The task is to find, among 10 crystals of space group Immm, one whose effective hole mass equals 1.82 mₑ within 0.07 mₑ. Calculations with PBEsol in GPAW are done one candidate at a time. Earlier calculations give the band gap for every candidate. The following table lists them.

```
candidate  band gap (eV)
CdPb2S3             0.37
GeSn3O8             0.97
Ti3GeO8             1.38
Hf2TiSnO8           1.89
Li9Bi2Sb            0.49
Cs2PtS2             1.13
Hf3TiO8             2.63
Mg4CdO5             2.26
Si2GeSnO8           2.41
GaSnCl5             0.99
```

Earlier results for crystals of space group Immm show a pattern. Those with a larger band gap mostly have a larger effective hole mass. This guides the choice of candidates.

The first candidate is CdPb2S3. Its effective hole mass comes out as 0.23 mₑ. Too low. We move to a larger band gap and select Mg4CdO5, with 2.26 eV. There the value is 1.75 mₑ. With this result the target is met. The search ends here.